Our question is this: which strain along [010] under uniaxial stress brings the minimum direct gap of HfPtSe2S2 (Pm) to 1.084 eV, to within 0.020 eV? To find out, we run calculations with G0W0@PBE in ABINIT. The crystal structures themselves come from an earlier relaxation with PBE+D3(BJ), a separate method. For this question, the runs are limited to -3, -2, -1 and 0 %. Other settings cannot be computed here.

The first run, at -1 %, gives 1.303 eV. Too high. To see which way the value moves, we need a second run, this time at -2 %. It gives 1.204 eV. A linear estimate based on the last two runs points to about -3.2 %. At -3 %, the nearest available setting, the result is 1.096 eV. Good, that lies within the tolerance of the target value. The search ends here.